# Screening crystals of three elements for a particular formation energy

Which of 10 crystals of three elements has a formation energy of -3.30 eV/atom, within 0.10 eV/atom? The formation energy is calculated with PBEsol in VASP, one candidate at a time. As a guide, the following table gives the mean atomic mass of each crystal, already known.

```
candidate,mean atomic mass (u)
LaScO3 (I4/mcm),46.4
MnPd6Pt (P4/mmm),111.1
MgGa3Pt (I4mm),85.7
TiNi2Sb (P6_3/mmc),71.8
Y2TeSe (R-3m),96.1
YZnSn (P6_3/mmc),91.0
YTaO4 (I-4m2),55.6
In3AsP2 (Pmm2),80.2
Co5Ni2Pt3 (P4/mmm),99.7
Zn2BeSe3 (Immm),62.8
```

Earlier results for crystals of three elements show that those with a higher mean atomic mass mostly also have a higher formation energy, and this guides the choice among the candidates.

The search starts with MnPd6Pt, which gives -0.10 eV/atom. Too high, then. Moving to a lower mean atomic mass leads to Zn2BeSe3 (62.8 u), for which the calculation returns -0.35 eV/atom. The result exceeds the target, and the search turns to a lower mean atomic mass. The choice is LaScO3, at 46.4 u, which yields -3.59 eV/atom. A linear estimate from the last two results gives a mean atomic mass of about 47.9 u. YTaO4 is nearest among those left. Its mean atomic mass is 55.6 u, and it gives -3.29 eV/atom. The result identifies this crystal as the one sought, which concludes the search.